Using VASP with r2SCAN, we determine the biaxial strain in the (111) plane at which the mean nearest-neighbour distance of AlAs (zinc blende) comes to 2.4458 Å, allowing a tolerance of 0.0008 Å. Runs are limited to -0.8, 0, +0.8 and +1.6 %, and no intermediate settings are available.

Starting at 0 %, we obtain 2.4581 Å. Physically, stretching a crystal usually moves its atoms apart. As the value so far is too high, the next run was made with -0.8 %, which yields 2.4455 Å. This agrees with the target of 2.4458 Å within the tolerance, and the search ends after two runs.